Strain normal to the plane of RuGe (P2_13) and the biaxial strain in the (111) plane required for a given value

The strain normal to the plane of RuGe (P2_13) is to be brought to 2.17 %, within 0.20 %, by adjusting the biaxial strain in the (111) plane. Each run is a SevenNet-0 calculation in SevenNet. The settings open to calculation are restricted to -2, -1, +1 and +2 %.

A first run at +2 % gives -2.18 %. The search has so far produced a value that is too low. Because a crystal that is stretched in a plane usually gets thinner across it, it proceeds to +1 %, where the result is -1.11 %. A straight line through the last two runs reaches the target at about -2.1 %. The nearest available setting, -2 %, gives 2.16 %. That result lies within the tolerance, and the search is complete.